The task here is to find the number of layers at which the minimum direct gap of MgBr2 (CdI2 type) comes to 4.85 eV, within 0.01 eV. We answer it by calculation with PBE+D3(BJ) in ABINIT 10.8.3. Only a discrete set of settings can be examined here, namely 1, 2, 3 and 4 layers.

We begin at 2 layers and obtain 4.69 eV. This is too low, and a single run does not tell us in which direction to move, so a second run is made at 4 layers. It gives 4.58 eV. Turning round after a step in the wrong direction, we try 1 layer and find 4.85 eV. This lies within the tolerance of the target, so the search ends after three runs.